## Matching a wanted maximum zone-centre phonon frequency without LO shift within crystals that contain lead

Among 12 crystals that contain lead, one is sought whose maximum zone-centre phonon frequency without LO shift is 504 cm⁻¹ within 30 cm⁻¹. Calculations with r2SCAN+rVV10 in VASP are run on one candidate after another. For reference, the table below gives the volume per atom of the candidates, taken from earlier calculations.

| candidate | structure | volume per atom (Å³) |
|---|---|---|
| GePbC2 | P-6m2 | 17.684 |
| Pb2Bi2Se5 | P-3m1 | 28.954 |
| PbTe | rock salt | 34.188 |
| HfPb | CsCl type | 22.894 |
| ZrTiPb2O6 | P4/mmm | 13.271 |
| PbIBr | P3m1 | 38.507 |
| PbSe | Cmcm | 28.549 |
| HgPbS2 | R3m | 26.679 |
| PbF2 | fluorite | 17.057 |
| PbI2 | CdI2 type | 42.564 |
| GePb | zinc blende | 31.440 |
| Pb2SeS | P4/nmm | 27.493 |

For crystals that contain lead, the volume per atom and the maximum zone-centre phonon frequency without LO shift have mostly moved in opposite directions in earlier results. So we pick candidates with that in mind.

The first candidate is PbTe. Its maximum zone-centre phonon frequency without LO shift comes out at 41 cm⁻¹. The result is too low. We move to GePbC2, whose volume per atom is smaller at 17.684 Å³, and get 788 cm⁻¹. The linear estimate is a volume per atom of about 23.959 Å³. HfPb, whose volume per atom is 22.894 Å³, comes nearest and gives 120 cm⁻¹. After three runs, nothing fits. Judging from the results and the search rule, the volume per atom we need should lie between 17.684 Å³ and 22.894 Å³, and no candidate left to try has a value there. Nearest was GePbC2, with 788 cm⁻¹.